### Determination of the biaxial strain in the (001) plane at which Ba2TiSnO6 (P4/mmm) attains a given volume per atom

For Ba2TiSnO6 (P4/mmm), the volume per atom depends on the biaxial strain in the (001) plane. The aim is to find the setting that gives 13.955 Å³ within a tolerance of 0.030 Å³, and PBE calculations in VASP 6.6.1 are used for this. Calculations can be carried out at the following settings only: -1.5, -0.75, 0, +0.75 and +1.5 %.

The search is begun at +1.5 %, where 14.169 Å³ is found. The next setting is fixed by the observation that stretching a crystal usually gives it more volume. As the present value is too high, the run is made at +0.75 %. It gives 14.030 Å³. A straight-line estimate from the last two runs gives approximately +0.35 %. The nearest possible setting, 0 %, is taken, and a value of 13.893 Å³ results. The search is ended without success. Although 13.955 Å³ is bracketed by the results for 0 % and +0.75 %, both lie outside the tolerance. The best available setting is 0 %, with 13.893 Å³, while interpolation suggests that the target would be reached at about +0.34 %.